The Fermi velocity of ZrHf (WC type) is to be brought to 3.21 ×10⁵ m/s, within 0.01 ×10⁵ m/s. The required biaxial strain in the (0001) plane is found by runs with PBE, done in ABINIT 10.8.3. Only the settings 0, +1, +2 and +3 % are available for runs.

At 0 %, a first value of 3.16 ×10⁵ m/s is obtained. Too low a value was returned by the first run. That run had been made at an extreme setting. For this reason the remaining candidates all lie on one side, and +2 % is taken next. The result is 3.26 ×10⁵ m/s. A straight line through the last two runs reaches the target at about +1.0 %. The nearest available setting is +1 %. It gives 3.21 ×10⁵ m/s. The result is close enough to 3.21 ×10⁵ m/s, and the search is complete.